The question was at which biaxial strain in the (110) plane the volume per atom of LiZnN (half-Heusler) came to 9.540 Å³, within 0.020 Å³. This was answered by PBE+D3 calculations in SIESTA. Runs were possible only at -0.8, 0, +0.8 and +1.6 %.

The first run, at 0 %, gave 9.646 Å³. Result too high. Because stretching a crystal usually gives it more volume, the search moved to -0.8 %, which returned 9.539 Å³.

This result was close enough to the target of 9.540 Å³, within the tolerance, and the search was finished. Between the runs, interpolation gave about -0.793 % as the setting for exactly 9.540 Å³.